# The lattice parameter a of MgCu2F12 (P-4m2) as a function of pressure

For MgCu2F12 (P-4m2), we seek the pressure that brings the lattice parameter a to 5.5823 Å, allowing a deviation of 0.0030 Å. The values come from VASP calculations with r2SCAN+D3(BJ). Calculations are available at 0, 0.5, 1 and 2 GPa and at no other settings.

The search opens with a run at 2 GPa, which gives 5.5200 Å.

So far the result is too low. It is known that pressure usually shortens the lattice parameters, and this points the search toward 0.5 GPa. The value there is 5.5652 Å.

According to a straight line through the two most recent results, the target lies at about -0.07 GPa. Since the nearest setting available is 0 GPa, the next run is made there and gives 5.5832 Å.

Here the result agrees with the target of 5.5823 Å to within the tolerance, and the search closes after three runs.